The task is to find, among 11 crystals with the cubic perovskite structure, a crystal whose band gap is 4.12 eV to within 0.20 eV. Each candidate is calculated separately using GPAW with MS2. The starting point was a set of structures relaxed earlier with r2SCAN. The following table lists the known mean atomic mass for each candidate.

```json
[
  {"candidate": "NbPbO3", "mean atomic mass (u)": 69.6},
  {"candidate": "ScAlO3", "mean atomic mass (u)": 24.0},
  {"candidate": "CaHfO3", "mean atomic mass (u)": 53.3},
  {"candidate": "CsTlCl3", "mean atomic mass (u)": 88.7},
  {"candidate": "KCdF3", "mean atomic mass (u)": 41.7},
  {"candidate": "CdTiO3", "mean atomic mass (u)": 41.7},
  {"candidate": "SrSnO3", "mean atomic mass (u)": 50.9},
  {"candidate": "BaCuF3", "mean atomic mass (u)": 51.6},
  {"candidate": "HfCdO3", "mean atomic mass (u)": 67.8},
  {"candidate": "RbMgF3", "mean atomic mass (u)": 33.4},
  {"candidate": "CaZrO3", "mean atomic mass (u)": 35.9}
]
```

For crystals with the cubic perovskite structure, the band gap is mostly smaller where the mean atomic mass is higher, according to earlier results. This guided my choice.

The first candidate is CsTlCl3, with a band gap of 0.00 eV.

The value is too low. So the next pick is CaHfO3, whose mean atomic mass is lower, at 53.3 u. It gives 4.02 eV.

This is the crystal I was looking for, so the search ends after two runs.